### Searching among crystals of space group I-4m2 for a target formation energy

Which of 14 crystals of space group I-4m2 has a formation energy of -2.5169 eV/atom, to within 0.1000 eV/atom? To answer this, the formation energy is calculated with PBE in VASP for one candidate at a time.

Earlier calculations provide the volume per atom for every candidate, as given in the following table.

```
candidate   volume per atom (Å³)
Zn4CdSe5                   24.75
SrZnPdSi2                  18.82
Sc2AsPO8                   11.43
Si9C                       18.16
TiGa2Ag                    16.74
TiSnO4                     13.08
WGeO4                      14.32
Hf2Ta2Fe2C                 14.89
Sc2GeS4                    20.83
TiAl2Ag                    16.54
AlNiAu                     17.12
Al2Ga3Sb5                  30.11
AlIn2SbN2                  18.87
NbAlSi2O8                   9.94
```

In earlier results for crystals of space group I-4m2, the volume per atom and the formation energy mostly rise together, those with a larger volume per atom having a higher formation energy. This serves as a guide to the choice.

The first candidate is Si9C, for which the formation energy comes out as 0.1652 eV/atom. This result is too high, so a crystal with a smaller volume per atom is taken next: NbAlSi2O8, with a volume per atom of 9.94 Å³. It gives -2.6647 eV/atom. On a linear estimate, the target should be met at a volume per atom near 10.37 Å³. Sc2AsPO8, with a volume per atom of 11.43 Å³, is the nearest of the remaining crystals and gives -2.5623 eV/atom. This crystal thus satisfies the criterion, and the search ends here.